A wanted mean nearest-neighbour distance among crystals of space group R3m

Which of 16 crystals of space group R3m has a mean nearest-neighbour distance of 3.045 Å, within 0.040 Å? We calculate the mean nearest-neighbour distance with MACE-MPA-0 in MACE 0.3.16, one candidate at a time. The mean atomic mass of each candidate, known beforehand, appears below.

| candidate | mean atomic mass (u) |
|---|---|
| YInS2 | 66.96 |
| NaNbO3 | 32.78 |
| ScZn3InO6 | 41.08 |
| InBSb2 | 92.29 |
| MnCrTe2 | 90.53 |
| Ge4Te3Se | 94.04 |
| Al7Sb3P4 | 48.43 |
| In2O3 | 55.53 |
| BaHfO2 | 86.95 |
| ZrTaSiC | 78.07 |
| EuCO3 | 42.39 |
| AlCu2Ag2 | 73.96 |
| GaB3SbAs3 | 56.08 |
| Cs4ZnAsP | 100.42 |
| Al3GaInN5 | 33.55 |
| Zn2CdCu2O5 | 45.03 |

Among crystals of space group R3m, earlier results show that a higher mean atomic mass mostly goes with a larger mean nearest-neighbour distance. This guides the choice. The search begins with ZrTaSiC, whose mean nearest-neighbour distance is 2.356 Å. The result falls short of the target. We move to a higher mean atomic mass and pick Cs4ZnAsP (100.42 u), which gives 3.027 Å. This crystal is the one the search looks for, and the search ends after two runs.